**Search among crystals of space group Cmmm that contain oxygen for a target net spin moment per atom**

Which of 10 crystals of space group Cmmm that contain oxygen has a net spin moment per atom of 0.249 μB, within 0.010 μB? The net spin moment per atom is calculated with LDA in SIESTA, one candidate at a time. Each candidate has a density of states near the Fermi level from earlier calculations. These are listed below.

```
candidate  DOS within 0.2 eV of the Fermi level (states/eV per atom)
TiTaO4                                                          0.59
TiVO4                                                           0.47
VPO4                                                            0.38
Ni2PbO3                                                         0.82
NbCrO4                                                          0.25
NbVO4                                                           0.59
VFeO4                                                           0.72
CoPt3O6                                                         0.38
TiRuO4                                                          0.65
TaVO4                                                           0.58
```

Previous results on crystals of space group Cmmm that contain oxygen indicate that the net spin moment per atom is mostly smaller when the density of states near the Fermi level is higher. This trend directs the search.

The calculation for NbCrO4 comes first and yields 0.487 μB. The result exceeds the target. Next comes TaVO4, whose density of states near the Fermi level is higher at 0.58 states/eV per atom. Result: 0.312 μB. The last two results define a straight line that reaches the target at a density of states near the Fermi level of about 0.70 states/eV per atom. The next candidate, VFeO4 (0.72 states/eV per atom), gives 0.253 μB. This matches 0.249 μB within the tolerance. The search ends here.